The maximum atomic spin moment was to come to 0.960 μB, within 0.080 μB, for one of 9 crystals of space group P3m1. The candidates were calculated singly with LDA in GPAW 26.7.0. Relaxation of the structures had been done with PBE, ahead of the calculations listed here. Earlier calculations had already given the density of states near the Fermi level of every candidate. These values are listed below.

```
candidate   DOS within 0.2 eV of the Fermi level (states/eV per atom)
MnCoPd                                                            1.7
AlCo2Ag2Bi                                                        1.2
MnCoNi                                                            1.8
AlCoAg                                                            0.8
MnCoPt                                                            1.5
Co2NiIr                                                           1.4
Co3Rh2Ru                                                          1.2
TiMoN2                                                            0.6
Co2NiRh                                                           1.3
```

The candidates were ordered using earlier results for crystals of space group P3m1: in those, a higher density of states near the Fermi level mostly meant a larger maximum atomic spin moment.

1. MnCoPd came first and gave a maximum atomic spin moment of 3.130 μB.
2. The result was too high. Next came AlCoAg, with a lower density of states near the Fermi level of 0.8 states/eV per atom, which gave 0.984 μB.

Its result matched 0.960 μB within the tolerance, which made it the crystal looked for.